A target maximum atomic spin moment among crystals of two elements

We look for a crystal with a maximum atomic spin moment of 2.20 μB, give or take 0.06 μB, among 8 crystals of two elements. Each candidate is calculated in turn with PBE in FLEUR MaX-R8.1. The table below gives the density of states near the Fermi level for each candidate, taken from earlier calculations.

```
candidate	DOS within 0.2 eV of the Fermi level (states/eV per atom)
TiSn (P-3m1)	0.953
FeGe (P2_13)	0.869
Fe5Co3 (Cmmm)	0.638
MnSb (NiAs type)	0.590
MnFe2 (Fmmm)	1.143
Fe3Sn (Fm-3m)	0.888
FeCo (R-3m)	1.087
MnFe (CsCl type)	1.164
```

In crystals of two elements, as earlier results show, the maximum atomic spin moment mostly decreases as the density of states near the Fermi level becomes higher. This served as our guide in the search. First we calculate FeCo and obtain 2.56 μB. The result is above the target. We therefore pick MnFe, whose density of states near the Fermi level is higher at 1.164 states/eV per atom, and obtain 1.72 μB. A straight-line estimate through the latest two results gives a density of states near the Fermi level of about 1.120 states/eV per atom. Of the candidates not yet calculated, MnFe2 lies nearest, at 1.143 states/eV per atom, and yields 2.18 μB. This is within the tolerance of the target value, so this crystal is the one we wanted and no further candidates need to be checked.